The search covers 12 crystals of space group Pmm2 that contain silicon, with the aim of finding a Debye temperature of 374.2 K (tolerance 6.0 K). Candidates were calculated one after another with PET-OMAD-S in UPET 0.3.1. The following table lists the known mean atomic mass of each candidate.

| candidate | mean atomic mass (u) |
|---|---|
| Si11Ge | 31.80 |
| TiTa2VSi4 | 71.63 |
| NbWSiGe | 94.37 |
| Ti2TaMoSi4 | 60.62 |
| HfTi3Si2Ge2 | 65.44 |
| ZrTiMo2Si4 | 55.42 |
| Ti3MoSi2Ge2 | 55.12 |
| Si5Sn3 | 62.07 |
| Ta2SiGe | 115.65 |
| Ti3WSi2Ge2 | 66.11 |
| Si3Ge3SnC | 54.11 |
| Ti2Nb2Si3Ge | 54.80 |

Earlier results for crystals of space group Pmm2 that contain silicon show that those with a higher mean atomic mass mostly have a lower Debye temperature. This trend guided the choice of candidates. First, Ti2Nb2Si3Ge was calculated. The result is 424.0 K. This is above the target, so a crystal with a higher mean atomic mass was chosen next: Ti3WSi2Ge2, whose mean atomic mass is 66.11 u. It gives 407.1 K. A straight line through the last two points reaches the target at a mean atomic mass of about 88.13 u. Among the candidates not yet calculated, NbWSiGe (94.37 u) is closest and yields 327.6 K. A straight line through the last two results puts the target at a mean atomic mass of about 77.81 u. Of the remaining candidates, TiTa2VSi4 (71.63 u) comes nearest and gives 372.3 K. The result matches the target of 374.2 K within the tolerance, so this is the crystal sought.